**Searching among crystals of space group Fd-3m that contain selenium for a given band gap**

Among 9 crystals of space group Fd-3m that contain selenium, we look for one whose band gap is 0.7 eV, to within 0.1 eV. Each candidate is calculated in turn with PBE, using GPAW.

The table below lists the formation energy of each candidate, as known from earlier calculations.

| candidate | formation energy (eV/atom) |
|---|---|
| NaBiSe2 | -0.73 |
| NaSbSe2 | -0.63 |
| SnSe2 | -0.34 |
| Pb2SeS | -0.55 |
| CsW2Se6 | -0.24 |
| SrSnSe2 | -1.20 |
| MnSe2 | -0.47 |
| MgMnSe2 | -0.78 |
| CsSb2Se6 | -0.18 |

In earlier results for crystals of space group Fd-3m that contain selenium, the crystals whose formation energy is higher mostly have a band gap that is smaller. This trend guides the choice.

The first candidate is MnSe2, whose band gap comes out as 0.0 eV.

The value falls short, so we pick MgMnSe2, whose formation energy is lower at -0.78 eV/atom. It yields 0.8 eV.

With this, the crystal that matches the target of 0.7 eV has been found.